Adjusting the formation energy of LaSO (Cmce) by varying the share of S replaced by Se

Target: a formation energy of -2.634 eV/atom for LaSO (Cmce), within 0.002 eV/atom, reached by adjusting the share of S replaced by Se. Method: SevenNet-l3i5, in SevenNet 0.13.0. Calculations are available only at the following settings: 0, 25, 50, 75 and 100 %.

We begin at 25 %, which yields -2.651 eV/atom. This is too low. One run does not show which way to move, so a second run is made at 0 %. It gives -2.663 eV/atom.

From the last two results a linear estimate of 60 % follows. The nearest available setting to this is 50 %, which gives -2.641 eV/atom. The last two runs, joined by a straight line, point to roughly 66 %. The closest setting that can be used is 75 %, and it yields -2.634 eV/atom. With this the target of -2.634 eV/atom is met within the tolerance, and the search is complete.